The goal is a volume per atom of 27.01 Å³ for SiGeSn2 (R3m), within 0.02 Å³, by adjusting the strain along [0001] under uniaxial stress. The runs below were done with LDA in VASP. Runs can be set up at -3, -2, -1 and 0 %, but not at any setting other than these.

I started at 0 %, which gives 27.13 Å³. So far the result is too high, and because stretching a crystal usually gives it more volume, the search moves to -2 %. That run gives 26.91 Å³. From a straight line through the two most recent results, the target should be at about -1.1 %. The run at -1 %, as close as possible to that, gives 27.02 Å³. That falls within the tolerance around the target, which ends the search.